The task: find one of 13 crystals of space group Cm whose band gap is 4.719 eV, within 0.100 eV. We calculate candidates one by one with HSEsol in the unnamed code. Before these calculations we relax all structures with PBEsol.

Each candidate comes with a known mean atomic mass, listed below.

```json
[
  {"candidate": "Sc2GaIn2N5", "mean atomic mass (u)": 46},
  {"candidate": "NaLi2Sc3N3Cl3", "mean atomic mass (u)": 27},
  {"candidate": "ScAl3Ga2N6", "mean atomic mass (u)": 29},
  {"candidate": "Al4SbAs2P", "mean atomic mass (u)": 51},
  {"candidate": "Ga2InBN4", "mean atomic mass (u)": 40},
  {"candidate": "Y3ScGa2N6", "mean atomic mass (u)": 45},
  {"candidate": "Sc2In2BN5", "mean atomic mass (u)": 40},
  {"candidate": "Y2ScBN4", "mean atomic mass (u)": 36},
  {"candidate": "Al2GaIn3As3P3", "mean atomic mass (u)": 65},
  {"candidate": "Mg3HgTeS3", "mean atomic mass (u)": 62},
  {"candidate": "YGa2BN4", "mean atomic mass (u)": 37},
  {"candidate": "ZrSn2Pb3O9", "mean atomic mass (u)": 73},
  {"candidate": "ZrNb2Pb3O9", "mean atomic mass (u)": 70}
]
```

The choice follows a trend from earlier results for crystals of space group Cm: a higher mean atomic mass mostly comes with a smaller band gap.

First we calculate Al4SbAs2P. We get 1.428 eV. We need a higher value, so we move to a lower mean atomic mass. NaLi2Sc3N3Cl3 has 27 u and gives 4.738 eV. NaLi2Sc3N3Cl3 meets the target with 4.738 eV. The search takes two runs.